This section determines the pressure at which the minimum optical phonon frequency of CoNi (P4/mmm) reaches 219.71 cm⁻¹, within 1.00 cm⁻¹. The question is answered by calculations with PBEsol in Quantum ESPRESSO. The set of permitted settings comprises 0, 5, 10 and 15 GPa and nothing beyond these.

A first calculation is carried out at 0 GPa and returns 204.09 cm⁻¹. At the limit of the range the value obtained was lower than required. The search therefore moves inward to 10 GPa, for which the calculation gives 219.81 cm⁻¹. At 10 GPa, the calculation gives 219.81 cm⁻¹, which meets the target. This completes the search after two runs.